# Selection of a crystal with a given mean nearest-neighbour distance from crystals of space group P-3m1 that contain niobium

A mean nearest-neighbour distance of 2.82 Å, within 0.02 Å, is looked for among 13 crystals of space group P-3m1 that contain niobium. Candidates are calculated singly with PBEsol in VASP.

The table below gives the known mean atomic mass of every candidate.

| candidate | mean atomic mass (u) |
|---|---|
| Ba3Nb2SnO9 | 57 |
| Ta2Nb | 152 |
| Nb4BCS2 | 57 |
| TiNbPb2Se6 | 103 |
| Ba3NbSn2O9 | 59 |
| TaNb2P3 | 77 |
| NbCrSi4N6 | 28 |
| Nb4CN3 | 53 |
| HfNbN2 | 75 |
| HfNb2O6 | 51 |
| Nb2CN | 53 |
| Sr5Ta2Nb2O15 | 51 |
| Nb3CS2 | 59 |

Previous calculations on crystals of space group P-3m1 that contain niobium mostly show a larger mean nearest-neighbour distance for those with a higher mean atomic mass. The search was guided accordingly. TaNb2P3 is calculated first, and its mean nearest-neighbour distance comes out as 2.51 Å. Too low a value is found, so the search moves to a higher mean atomic mass. For TiNbPb2Se6, with 103 u, 2.66 Å is obtained. Since the value is too low, a higher mean atomic mass is looked for. Ta2Nb (152 u) is chosen and gives 2.82 Å. This crystal matches the target of 2.82 Å within the tolerance and is taken as the result of the search.